### The Young's modulus of crystals of three elements and the search for a target value

Which of 9 crystals of three elements has a Young's modulus of 151 GPa, within 6 GPa? To answer this, the Young's modulus was calculated one candidate at a time using PET-OMat-S in UPET 0.3.1. Earlier calculations provide the volume per atom of all the candidates, and these values are collected in the following table.

| candidate | structure | volume per atom (Å³) |
|---|---|---|
| PdPtTe2 | P-3m1 | 22.2 |
| TiCu2Au | P4/mmm | 14.6 |
| PdPt3Bi8 | R-3 | 26.6 |
| Al2CoCu | Pmc2_1 | 12.7 |
| ZrCo3P2 | P6/mmm | 12.5 |
| NbRu2Mo | P4mm | 15.8 |
| Cu8Se3S5 | P3m1 | 18.7 |
| Al2NiAg | R3m | 15.0 |
| FeCoNi2 | P4/mmm | 11.0 |

Previous results for crystals of three elements reveal a tendency for a larger volume per atom to accompany a lower Young's modulus, and the candidates were chosen with this in mind.

1. The search begins with FeCoNi2, for which the calculation gives 237 GPa.
2. This is too high, so the next candidate should have a larger volume per atom: NbRu2Mo, with a volume per atom of 15.8 Å³, which gives 154 GPa.

This is close enough to the target of 151 GPa, so this crystal is the one that was sought, found after two runs.